The objective was a mean nearest-neighbour distance of 3.032 Å, within 0.050 Å, from one of 13 crystals of three elements. Candidates were calculated one after another in UPET with PET-OMat-S+D3(BJ).

The table below gives the known mean atomic mass for every candidate.

```
candidate,structure,mean atomic mass (u)
Cd2SeS,P3m1,84.0
MgSiO3,R-3,20.1
BiSb5Te9,Cm,131.1
Sc2GaN3,C2/c,33.6
La2TiO5,Pnma,50.7
SiGeP2,Cm,40.7
ZnWO4,P2/c,52.2
Hf3TiO8,Immm,59.3
ZrTi3O8,Pmmm,30.2
Sr3SiO,Imma,61.4
CuIrF8,Imm2,40.8
CaCdI4,C2/m,110.0
Bi2SeO5,Aem2,72.1
```

Earlier results for crystals of three elements showed that those with a higher mean atomic mass mostly had a larger mean nearest-neighbour distance. This trend was used to choose the next candidate. The initial candidate, Hf3TiO8, yielded a mean nearest-neighbour distance of 2.019 Å. To bring the value up, a higher mean atomic mass was needed. BiSb5Te9, at 131.1 u, was calculated and returned 3.033 Å. This crystal satisfied the criterion, and the search was closed.